# Finding a target maximum atomic spin moment among crystals of space group Amm2

We look for a crystal with a maximum atomic spin moment of 2.2 μB within 0.1 μB among 11 crystals of space group Amm2. Each candidate gets its own r2SCAN calculation in VASP. The structures come from a prior relaxation with PBE.

Earlier calculations give the density of states near the Fermi level of each candidate, as the following table lists.

\begin{tabular}{lr}
\hline
candidate & DOS within 0.2 eV of the Fermi level (states/eV per atom) \\
\hline
FePdB2 & 0.38 \\
KScRu2O6 & 0.35 \\
FeNiB2 & 0.28 \\
IrWO5 & 0.24 \\
FeCoB2 & 0.55 \\
Co2Pt4Ge3 & 0.34 \\
CoCuC2 & 0.47 \\
WMoO5 & 0.21 \\
MnFeB2 & 0.40 \\
FePtB2 & 0.31 \\
CoNi3Pd2 & 1.01 \\
\hline
\end{tabular}

Among crystals of space group Amm2, a higher density of states near the Fermi level mostly goes with a larger maximum atomic spin moment, according to earlier results. This guides our choice of candidates.

We start with FePtB2, which gives 1.9 μB. The value lies below the target, so the next candidate has a higher density of states near the Fermi level: FePdB2 at 0.38 states/eV per atom, giving 2.0 μB. A linear estimate from the last two results suggests a density of states near the Fermi level of roughly 0.52 states/eV per atom. The closest remaining candidate is FeCoB2 (0.55 states/eV per atom), which yields 1.5 μB. With FeCoB2, the value moves the wrong way, which shows that the density of states near the Fermi level is not the only factor. We keep searching. We need a higher density of states near the Fermi level and take CoNi3Pd2, with 1.01 states/eV per atom. It returns 2.2 μB. The answer is CoNi3Pd2: its value of 2.2 μB meets the target of 2.2 μB after four runs.